From a set of 9 crystals of four elements, a crystal with a minimum direct gap of 0.832 eV is sought, with a tolerance of 0.007 eV. The minimum direct gap is computed for one candidate at a time using r2SCAN in GPAW. Prior to these calculations, all structures were relaxed with rev-vdW-DF2. Each candidate is listed below together with its mean atomic mass, which is already known.

| candidate | structure | mean atomic mass (u) |
|---|---|---|
| Sn8Te2Se3S3 | Pm | 96.1 |
| LaGe2SbTe5 | P3m1 | 116.0 |
| Ge2BiSbS5 | P3m1 | 70.7 |
| Ge4TeSe2S | Pm | 76.0 |
| Pb8Te2Se5S | Pm | 146.2 |
| YInGe2Te5 | P3m1 | 109.7 |
| ZnGeSn2O4 | Cm | 54.9 |
| CuBiNF | P3m1 | 76.4 |
| ScGe2SbSe5 | P3m1 | 78.5 |

The selection of candidates is guided by earlier results for crystals of four elements, in which a higher mean atomic mass mostly goes with a smaller minimum direct gap.

Sn8Te2Se3S3 is taken as the first candidate. The calculated minimum direct gap is 0.700 eV.

As the result is too low, a candidate with a lower mean atomic mass is taken next. For ScGe2SbSe5 (78.5 u), the calculation gives 0.758 eV.

Fitting a straight line to the last two points gives a mean atomic mass of roughly 56.0 u for the target. Among the candidates left, ZnGeSn2O4, with 54.9 u, is closest. Its result is 1.416 eV.

On a linear estimate from the last two results, the target corresponds to a mean atomic mass of about 75.8 u. The candidate nearest to this is Ge4TeSe2S, at 76.0 u, and the calculation gives 0.827 eV.

With this result the search is complete after four runs. The crystal matches 0.832 eV within the tolerance.